The 13 candidates are crystals of four elements, and the aim is an effective hole mass of 0.29 mₑ within 0.02 mₑ. Calculations use r2SCAN in VASP 6.6.1, one candidate per run.

The candidates and their band gap, taken from earlier calculations:

| candidate | band gap (eV) |
|---|---|
| TiGeN2O (Cc) | 3.0 |
| BaAg2SnS4 (I222) | 0.8 |
| ScTaPb2O6 (Amm2) | 3.3 |
| HfTiPb2O6 (I4mm) | 2.6 |
| BeSn2Pb3Te6 (C2/m) | 0.3 |
| AlGaIn2S6 (R3) | 1.4 |
| SrLaInO4 (I4mm) | 3.3 |
| Al3GaInAs5 (Pm) | 1.3 |
| CuSiAsS (R3m) | 0.4 |
| YScAlN3 (Pm) | 1.0 |
| Li3LaBiP (P3m1) | 0.5 |
| Cd2PbTe2Se (Cm) | 1.4 |
| Ga2CuPS2 (I-4m2) | 0.8 |

Previous results for crystals of four elements indicate that a larger band gap mostly comes with a larger effective hole mass. Candidates were chosen with this in mind.

The search starts with HfTiPb2O6, for which an effective hole mass of 0.53 mₑ is obtained. Too high. Next comes Cd2PbTe2Se, whose band gap is smaller (1.4 eV). Result: 0.54 mₑ. Contrary to the rule of thumb, the value for Cd2PbTe2Se lies further from the target. Evidently more than the band gap matters. The search proceeds. Since the last value exceeds the target, a candidate with a smaller band gap is chosen. Ga2CuPS2 (0.8 eV) gives 0.41 mₑ. The value lies above the target. A smaller band gap is therefore sought, and Li3LaBiP, at 0.5 eV, gives 0.28 mₑ. This crystal meets the target. The search was completed in four runs.